Problem: which of the 11 crystals that contain calcium has a band gap of 4.720 eV, to within 0.200 eV? The band gap is calculated with vdW-DF-cx in SIESTA, one candidate at a time. The following table lists the mean nearest-neighbour distance for each candidate, taken from earlier calculations.

```json
[
  {"candidate": "CaCuO2", "structure": "P4/mmm", "mean nearest-neighbour distance (Å)": 2.0685},
  {"candidate": "CaNi2", "structure": "cubic Laves", "mean nearest-neighbour distance (Å)": 2.6395},
  {"candidate": "CaTiF6", "structure": "Fm-3m", "mean nearest-neighbour distance (Å)": 1.9272},
  {"candidate": "CaAuAs", "structure": "P6_3/mmc", "mean nearest-neighbour distance (Å)": 2.7870},
  {"candidate": "SrCaNF", "structure": "R3m", "mean nearest-neighbour distance (Å)": 2.5026},
  {"candidate": "CaZrF6", "structure": "Fm-3m", "mean nearest-neighbour distance (Å)": 2.0517},
  {"candidate": "CaHfN2", "structure": "P4/nmm", "mean nearest-neighbour distance (Å)": 2.1116},
  {"candidate": "BaCa3Pd2O6", "structure": "C2", "mean nearest-neighbour distance (Å)": 2.1305},
  {"candidate": "CaLi2", "structure": "cubic Laves", "mean nearest-neighbour distance (Å)": 3.2701},
  {"candidate": "CaSnF6", "structure": "Fm-3m", "mean nearest-neighbour distance (Å)": 2.0390},
  {"candidate": "CaSn3", "structure": "Cu3Au type", "mean nearest-neighbour distance (Å)": 3.3548}
]
```

Earlier results suggest that, for crystals that contain calcium, a larger mean nearest-neighbour distance usually comes with a smaller band gap, so we choose accordingly.

First, CaHfN2: 1.674 eV.

Too low, so CaTiF6 is tried next, with its smaller mean nearest-neighbour distance of 1.9272 Å. Result: 4.830 eV.

That matches the target within the tolerance, and the search is complete after two runs.